Finding the biaxial strain in the (110) plane that gives Ba2YNbO6 (Fm-3m) the wanted strain normal to the plane

This entry searches for the biaxial strain in the (110) plane at which the strain normal to the plane of Ba2YNbO6 (Fm-3m) is 0.96 %, allowing 0.10 %. SevenNet-0 calculations in SevenNet supply the values. The calculations can be set up at -1.5, -0.75, +0.75 and +1.5 %, and at no other settings.

The first run, at +1.5 %, gives -1.17 %. The value so far is too low. Since a crystal that is stretched in a plane usually gets thinner across it, the next run moves to -0.75 %, which gives 0.60 %. Linearly, the last two runs point to about -1.21 %. The run at -1.5 %, as close as the settings allow, gives 1.20 %. The target of 0.96 % sits between the results for -1.5 % and -0.75 %, two neighbouring settings, and neither result is close enough. So the search stops here without a match. The closest run is -1.5 %, which gives 1.20 %. A straight line between the two results would cross the target at about -1.20 %.